Task: find the biaxial strain in the (0001) plane that brings the band gap of Si5Ge (P3m1) to 0.337 eV (tolerance 0.010 eV). Method: PBEsol, program: GPAW 26.7.0. Runs can be carried out at 0, +0.75, +1.5 and +2.25 % and at no other setting.

A first calculation at +2.25 % returns 0.319 eV. The first run used a setting at one end of the range, and its value was too low. Only settings on one side remain, so the next run uses +0.75 %. It gives 0.416 eV. Since the target falls between the values at +0.75 % and +2.25 %, the run at +1.5 % comes next. The result is 0.368 eV. Result: no setting is within the tolerance. The target 0.337 eV is bracketed by the neighbours +1.5 % and +2.25 %, but both miss it. Closest: +2.25 %, with 0.319 eV. Linear estimate for the target: about +1.97 %.